The aim here is to find the biaxial strain in the (001) plane at which GeSnTe2 (Pm) has a volume per atom of 32.0 Å³, to within 0.1 Å³. The runs were done with PET-OMat-S in UPET. Bear in mind that we can only look at 0, +1, +2 and +3 %, since those are the settings for which runs can be done here.

Starting from 0 %, the first result is 31.3 Å³. The value so far is too low. Since stretching a crystal usually gives it more volume, the next setting to try is +1 %, which gives 31.9 Å³. This is within the tolerance of the target, so the search stops here after two runs.